The goal is a maximum zone-centre phonon frequency without LO shift of 276.3 cm⁻¹, within 30.0 cm⁻¹, among 10 crystals of space group R3m. We calculate candidates one by one with r2SCAN in the unnamed plane-wave code.

We start from the mean nearest-neighbour distance of each candidate, which earlier calculations provide. These values appear in the table below.

| candidate | mean nearest-neighbour distance (Å) |
|---|---|
| AlGa3InSb5 | 2.674 |
| Mg2Cd2HgTe5 | 2.817 |
| ZnAlSbTe | 2.639 |
| YSc2GaN4 | 2.245 |
| VGa3O7 | 1.795 |
| Al2PN | 2.027 |
| MgSiN2 | 1.779 |
| Sc3GaInN5 | 2.225 |
| TaGeC2 | 2.026 |
| GeC | 1.976 |

For crystals of space group R3m, earlier results link a larger mean nearest-neighbour distance to a lower maximum zone-centre phonon frequency without LO shift in most cases, and we pick candidates accordingly.

We begin with ZnAlSbTe and obtain a maximum zone-centre phonon frequency without LO shift of 320.2 cm⁻¹. We need a lower result, so we take AlGa3InSb5, with a larger mean nearest-neighbour distance of 2.674 Å. The calculation gives 321.6 cm⁻¹. The result for AlGa3InSb5 runs against the rule of thumb, so other factors besides the mean nearest-neighbour distance play a part. Since the value is too high, we try Mg2Cd2HgTe5, which has a larger mean nearest-neighbour distance (2.817 Å). It gives 272.1 cm⁻¹. So this crystal is the one we look for, found after three runs.